The strain along [100] under uniaxial stress at which the uniaxial stress of TlPd5As (P4/mmm) equals 1.9 GPa within 0.2 GPa is sought. Calculations are carried out with PET-OMat-S in UPET. Runs are restricted to the settings -2, -1, +1 and +2 %.

The first run is made at +1 % and gives 0.9 GPa. So far the result is too low. It is known that more stretching needs more tensile stress. The search is therefore moved to +2 %, and 1.8 GPa is obtained. The search therefore ends, the target of 1.9 GPa having been reached within the tolerance after two runs.